Strain along [11-20] under uniaxial stress as a control of the band gap in SiC (wurtzite)

For SiC (wurtzite), we seek the strain along [11-20] under uniaxial stress giving a band gap of 3.63 eV, with a tolerance of 0.02 eV, from GLLB-SC calculations carried out in GPAW. The geometries entering these calculations had been relaxed with PBEsol. Calculations are available only at -2.25, -1.5, -0.75 and 0 %.

We begin at 0 %, which gives 3.83 eV. The first run sat at the edge of the available settings and exceeded the target. The search therefore moved inward to -0.75 %, where the result was 3.73 eV. The linear estimate from the last two runs places the target near -1.50 %. We run at -1.5 %, the closest available setting, and obtain 3.62 eV. The result meets the target of 3.63 eV within the tolerance, ending the search after three runs.

For reference, the table gives all runs in the sequence in which they were performed.

| strain (%) | band gap (eV) |
|---|---|
| 0 | 3.83 |
| -0.75 | 3.73 |
| -1.5 | 3.62 |